Biaxial strain in the (100) plane as a means of setting the minimum direct gap of HfTi3O8 (Cmmm)

This entry records the search for the biaxial strain in the (100) plane at which the minimum direct gap of HfTi3O8 (Cmmm) reaches 2.409 eV, within 0.010 eV. Each run is an r2SCAN calculation performed in VASP 6.6.1. Calculations are available only at the following settings: -3, -1.5, 0, +1.5 and +3 %.

The search begins at +3 %, where the result is 2.362 eV. At the extreme setting used first, the value was too low. This leaves only the settings on one side to be tried. The run at +1.5 % gives 2.410 eV. The result is within the tolerance, so no further run is needed. In total, two runs were made.